Among 11 films that contain lithium, which one reaches a work function of 3.661 eV within 0.060 eV? The work function is calculated for a single candidate at a time, using PBE in VASP 6.6.1. Before starting, we gather the mean nearest-neighbour distances of the candidates from earlier calculations, as shown in the table below.

| candidate | crystal structure | film | mean nearest-neighbour distance (Å) |
|---|---|---|---|
| LiHg(001) | – | 8 Å, Li at the surface | 2.8342 |
| CaLiMg2(110) | P4/mmm | 5.1 Å | 3.1386 |
| LiCdFe2As2(100) | – | 8 Å, Cd at the surface | 2.4751 |
| Li2Ag5(100) | C2/m | 9.6 Å | 2.7657 |
| LiAg(10-10) | R-3m | 5.9 Å | 2.7017 |
| Sr2LiAg3(110) | – | 8 Å, Li at the surface | 2.9510 |
| Li2MgCd(110) | Heusler | 9.5 Å | 2.9134 |
| LiMg2(10-10) | R32 | 4.7 Å | 2.9474 |
| Li3Mn2Ag5(110) | – | 11 Å, Mn at the surface | 2.7360 |
| LiPd2Sb(110) | Heusler | 4.5 Å | 2.6643 |
| LiFeO2(001) | I4_1/amd | 8.4 Å | 2.0109 |

For films that contain lithium, earlier results suggest that the work function is mostly smaller where the mean nearest-neighbour distance is larger. We let this guide the search.

Starting with CaLiMg2(110), we get 2.849 eV.

The value is too low. LiAg(10-10) has a smaller mean nearest-neighbour distance, namely 2.7017 Å, so it comes next, giving 3.634 eV.

With 3.634 eV, LiAg(10-10) meets the target of 3.661 eV, and the search ends after two runs.